**Required biaxial strain in the (001) plane for a given minimum direct gap of SnPbO3 (I4/mcm)**

Goal: find the biaxial strain in the (001) plane that brings the minimum direct gap of SnPbO3 (I4/mcm) to 1.92 eV within 0.03 eV, using LDA calculations in VASP. All structures used here had already been relaxed with HSE06. My runs are limited to -1.5, -0.75, 0, +0.75 and +1.5 %.

A first calculation at 0 % yields 2.03 eV. That is too high, and one run does not tell me which direction to go, so I tried +0.75 % next. It gives 1.90 eV.

This value is acceptable, and I stopped the search. Exactly 1.92 eV would need about +0.635 %, interpolated between the runs.